Question: at which biaxial strain in the (11-20) plane does the volume per atom of Si3Ge2 (R-3m) reach 22.507 Å³, within 0.070 Å³? Calculations with PET-OMAD-S in UPET 0.3.1 answer it. The only available settings are 0, +1.5, +3 and +4.5 %.

The search starts at 0 %, which gives 21.037 Å³. Because stretching a crystal usually gives it more volume, a value that is too low points to +3 % as the next setting. It gives 21.982 Å³. Drawing a straight line through the last two results puts the target near +4.7 %. The closest available setting is +4.5 %, which gives 22.481 Å³. The target, 22.507 Å³, is reached within tolerance, so the search ends here after three runs.